### On the biaxial strain in the (11-20) plane required for a given basal-plane lattice thermal conductivity at 300 K of B2SbAs (R3m)

Which biaxial strain in the (11-20) plane brings the basal-plane lattice thermal conductivity at 300 K of B2SbAs (R3m) to 197.8 W/(m K), within 5.0 W/(m K)? Calculations with PET-MAD-S 1.6 in UPET can answer this. Runs are possible at 0, +1.5, +3 and +4.5 % and at no other settings.

At +3 %, the calculation gives 251.7 W/(m K). Because the result is too high and the trend is not yet known, I ran a second calculation at +1.5 %. The result was 285.9 W/(m K). Drawing a straight line through the two most recent points puts the target near +5.4 %, so the next run is at +4.5 %, the closest setting available, and it yields 197.5 W/(m K). The result is within the tolerance, which ends the search after three runs.

For completeness, the runs are listed here in the order in which they were done.

| strain (%) | basal-plane lattice thermal conductivity at 300 K (W/(m K)) |
|---|---|
| 3 | 251.7 |
| 1.5 | 285.9 |
| 4.5 | 197.5 |